### Tuning the lattice parameter c of Ta2Co3Mo3 (Amm2) by pressure

This search finds the pressure for which Ta2Co3Mo3 (Amm2) reaches a lattice parameter c of 10.0143 Å, with a tolerance of 0.0090 Å. Runs use PBE in VASP. The answer must come from runs at 0, 2.5, 5, 7.5 and 10 GPa, since these are the only settings that can be computed.

A first calculation at 0 GPa yields 10.1821 Å. Pressure usually shortens the lattice parameters. As the value is too high, 2.5 GPa is the next setting to try. It gives 10.1350 Å. A linear estimate from the last two runs puts the target at about 8.9 GPa. The run at 10 GPa, the closest setting, gives 10.0090 Å. With this result inside the tolerance, the search ends. It took three runs.